Among 10 crystals that contain calcium, one with a Young's modulus of 141.44 GPa (tolerance 6.00 GPa) is sought. Each candidate is calculated in turn with MACE-MPA-0+D3(BJ) in MACE.

From earlier calculations, the candidates have the following volumes per atom.

```
candidate	volume per atom (Å³)
Ca2MgHg3O6 (C2/m)	15.957
Ba2Ca2BiAsS (I4mm)	33.411
Ca3ZnO4 (Pm-3m)	12.809
CaMg2As2 (P-3m1)	22.711
Ca4TeSe3 (Cm)	37.209
CaMgPI (R3m)	25.683
CaZrO3 (R-3)	13.882
Ca2SiGeN4 (I-4)	12.478
SrCaHf2O6 (Cmmm)	13.345
BaCaTi2O6 (P4mm)	12.408
```

Earlier results for crystals that contain calcium show that those with a larger volume per atom mostly have a lower Young's modulus. This guides the choice.

1. First: Ca4TeSe3, giving 15.06 GPa.
2. The result is too low. CaMg2As2, with the smaller volume per atom of 22.711 Å³, follows and gives 93.35 GPa.
3. Linear estimate from the last two results: volume per atom about 13.806 Å³. Closest remaining: CaZrO3 at 13.882 Å³, result 138.66 GPa.

This is the crystal sought. The search took three runs.